The elastic constant C13 is to be calculated with AM05 in SIESTA 5.4.2, one crystal at a time, until one of 8 crystals that contain lithium is found with a value of 14.73 GPa, within 2.00 GPa.

Earlier calculations give the mean nearest-neighbour distance for every candidate, as the following table shows.

```
candidate,structure,mean nearest-neighbour distance (Å)
LiBiCl6,R-3,2.5623
LiInSe,P4/mmm,2.6760
Li2GeN2,I4/mmm,1.8672
Li2TaSbO6,R-3,1.9843
LiBiF6,R-3,2.0374
NaLiHgTe2,P-4m2,2.8956
Li2SiN2,I4/mmm,1.8078
LiNbO3,R3c,1.9268
```

The choice of candidates is guided by a trend seen in earlier results for crystals that contain lithium: where the mean nearest-neighbour distance is larger, the elastic constant C13 is mostly lower. Candidate 1 is LiInSe, giving -2.63 GPa. The value is too low, so the search turns to a smaller mean nearest-neighbour distance: LiBiCl6, at 2.5623 Å, gives 15.11 GPa. That is within the tolerance, so this is the crystal the search was meant to find.